Using Quantum ESPRESSO 7.5 at the PBE level, we search for the pressure at which ZrSi2PbO8 (Pmmm) attains a lattice parameter a of 2.994 Å, to within 0.001 Å. The search is restricted to the discrete settings 0, 2.5, 5, 7.5 and 10 GPa.

At 0 GPa, the first run returns 3.012 Å.

The result to date is too high. It is established that pressure usually shortens the lattice parameters, so the search continues with 2.5 GPa, for which a value of 3.008 Å is obtained.

From a linear estimate through the last two points, the target should lie at roughly 11.2 GPa. At 10 GPa, the closest available setting, we obtain 2.994 Å.

The result agrees with 2.994 Å to within the tolerance, so the search ends here, after three runs in total.